# Using strain along [001] under uniaxial stress to steer YGaIn2N4 (Pm) toward a chosen minimum direct gap

This search concerns YGaIn2N4 (Pm): which strain along [001] under uniaxial stress gives a minimum direct gap of 0.761 eV, within 0.007 eV? Each run is an LDA calculation in GPAW 26.7.0. Before these calculations, the structures were relaxed with r2SCAN. Only the settings -2, -1, 0, +1 and +2 % are available, so the search is limited to these values.

The search opens with a run at 0 %, which gives 0.729 eV. This falls short of the target. A second run at -2 % shows how the value responds, giving 0.795 eV.

From the last two runs, a linear estimate points to -1.0 %. Rounding to the nearest available setting, we run at -1 % and obtain 0.763 eV. That result is close enough to the target of 0.761 eV, and we stop after three runs.